Controlling the static permittivity of Zr2N2O (I4/mmm) by share of Zr replaced by Ti

Calculations with r2SCAN+D3(BJ)-ATM in the unnamed code serve to find the share of Zr replaced by Ti that brings the static permittivity of Zr2N2O (I4/mmm) to 14, to within 1. Calculations are available only at 0, 25, 50, 75 and 100 %, so the answer must be chosen from these settings.

Starting at 50 % gives 23. The result lies above the target, but one run cannot tell which way the setting should move. A run at 25 % gives 17.

The change was in the right direction yet fell short, and 0 % is tried next, with 14 as the result. With this result inside the tolerance, the search stops.

The following table summarizes every run in the sequence in which it was carried out.

```
share replaced (%)  static relative permittivity
50                                            23
25                                            17
0                                             14
```